Finding the biaxial strain in the (11-20) plane at which SiGe5N8 (R-3m) reaches a target density

For SiGe5N8 (R-3m), which biaxial strain in the (11-20) plane brings the density to 6.08 g/cm³, within 0.01 g/cm³? We calculate it with PET-MAD-S 1.6+D3(BJ), using UPET. The available runs are at 0, +0.75, +1.5 and +2.25 % only.

We start at 0 % and get 6.30 g/cm³. We are too high at the moment. We know that stretching a crystal usually lowers its density. That points to +0.75 %, which gives 6.22 g/cm³. A straight line through the last two runs reaches the target at about +2.06 %. The nearest available setting is +2.25 %, and it gives 6.07 g/cm³. The result matches 6.08 g/cm³ within the tolerance, which ends the search after three runs.

Here are all of those runs together, in the order we ran them.

| strain (%) | density (g/cm³) |
|---|---|
| 0 | 6.30 |
| 0.75 | 6.22 |
| 2.25 | 6.07 |